This page records a search among 14 crystals that contain yttrium for a maximum zone-centre phonon frequency without LO shift of 341.4 cm⁻¹ (tolerance 20.0 cm⁻¹). Calculations were done one by one with PET-OMAD-S in UPET.

Known mean atomic mass of the candidates:

```
candidate           mean atomic mass (u)
YSc3InN5 (R3m)                      40.9
Y4InPd4Bi (P4/m)                   110.5
YAgSb2 (P4/nmm)                    110.1
Y3ZnTlP4 (P-43m)                    73.4
Y2InPdSi4 (P4/mmm)                  63.9
YSc4N5 (Immm)                       33.9
Y6AlInN8 (C2/m)                     49.2
YOs4Sb12 (Im-3)                    135.9
Y6ScAlN8 (C2/m)                     44.8
YAl2InN4 (Cm)                       39.2
YSc2Ga3N6 (P3m1)                    39.3
Y3Sc2InP6 (P3m1)                    54.8
RbYS2 (R-3m)                        59.6
YGe (Cmcm)                          80.8
```

Among crystals that contain yttrium, a higher mean atomic mass has mostly gone with a lower maximum zone-centre phonon frequency without LO shift in earlier results, so I let that guide which candidate to try.

I began with Y2InPdSi4 and got 301.1 cm⁻¹.

To bring the value up I chose RbYS2, with a lower mean atomic mass (59.6 u). It gives 265.4 cm⁻¹.

For RbYS2 the value went the wrong way despite its mean atomic mass. The rule of thumb does not hold every time, and I carried on. Since the result is below the target, I picked Y6AlInN8, with a lower mean atomic mass of 49.2 u. Its result is 603.2 cm⁻¹.

The linear estimate from the last two points gives a mean atomic mass of about 57.3 u. Of the remaining crystals, Y3Sc2InP6 comes closest at 54.8 u, with 336.0 cm⁻¹.

This crystal is the match, and the search is finished after four runs.